# Tuning the lattice thermal conductivity at 300 K of InAs (zinc blende) through the biaxial strain in the (110) plane

The question was at which biaxial strain in the (110) plane the lattice thermal conductivity at 300 K of InAs (zinc blende) reached 25.42 W/(m K), within 0.08 W/(m K). We answered it with PET-MAD-S 1.6 calculations in UPET. The available settings were -1.5, -1, -0.5 and 0 %. No others could be used.

A first run at 0 % came out at 24.28 W/(m K).

The first run sat at the edge of the available settings, and its value came out too low. That left one side to search. -0.5 % came next and gave 24.92 W/(m K).

The linear estimate from the last two runs was about -0.89 %. The nearest setting we could use was -1 %. There the value was 25.46 W/(m K).

That met the tolerance. The search was over after three runs.